**Setting thickness of a hydrogen-capped film with (110) faces to reach a chosen electron affinity in GeSn (zinc blende)**

At which thickness of a hydrogen-capped film with (110) faces does the electron affinity of GeSn (zinc blende) reach 4.2 eV, within 0.1 eV? This is determined here through PBE calculations in VASP 6.6.1. The runs were restricted to 4.3, 6.5, 8.6 and 10.8 Å, and no other settings can be evaluated.

The first run, at 4.3 Å, gives 3.6 eV.

An extreme setting was used for the first run, and the resulting value fell short of the target. The remaining settings all lie on one side of it. Of these, 8.6 Å came next and gave 4.0 eV.

The change was in the right direction but insufficient. Continuing to 10.8 Å yields 4.2 eV.

With this result inside the tolerance, the search stops.